### Finding a crystal with a wanted elastic constant C44 among crystals of space group P-6m2

Using PET-OMat-S in UPET 0.3.1, we will calculate the elastic constant C44 of 10 crystals of space group P-6m2 one by one until we find one at 69.03 GPa, allowing a deviation of 5.00 GPa. Since the mean nearest-neighbour distance of each candidate was calculated earlier, we can list it right away:

| candidate | mean nearest-neighbour distance (Å) |
|---|---|
| Nd2GaAu2Bi | 2.916 |
| Fe3Pd | 2.437 |
| Mn6GaBi | 2.546 |
| CoNiPd2Ge2 | 2.495 |
| Ni2CuRu | 2.533 |
| SiSn | 2.505 |
| AlCo6W | 2.493 |
| TiTa4N5 | 2.213 |
| Ta2WCN2 | 2.202 |
| AgPd2Sn | 2.720 |

Among crystals of space group P-6m2, those with a larger mean nearest-neighbour distance have mostly shown a lower elastic constant C44 in earlier results. That rule guides the choice here.

Starting with AlCo6W, the calculation yields 76.96 GPa. That is too high, so next is a crystal with a larger mean nearest-neighbour distance: Ni2CuRu, at 2.533 Å. It gives 70.07 GPa. Here we have found the crystal we wanted, after two runs.